## Finding the biaxial strain in the (001) plane at which Si (diamond) reaches a wanted mean nearest-neighbour distance

Using UPET with PET-MAD-S 1.6, we search for the biaxial strain in the (001) plane at which the mean nearest-neighbour distance of Si (diamond) equals 2.386 Å, allowing 0.001 Å. Runs can be performed at 0, +1, +2 and +3 %, but not at any intermediate setting.

At 0 %, the first result is 2.358 Å. Given that stretching a crystal usually moves its atoms apart, we step from a result that is too low to +2 %. There we find 2.376 Å.

Drawing a straight line through the latest two points puts the target near +3.1 %. At +3 %, the closest setting, the result is 2.386 Å. The run at +3 % gives 2.386 Å and meets the target, so the search ends after three runs.

For reference, all of these runs are collected below in the order they were carried out.

| strain (%) | mean nearest-neighbour distance (Å) |
|---|---|
| 0 | 2.358 |
| 2 | 2.376 |
| 3 | 2.386 |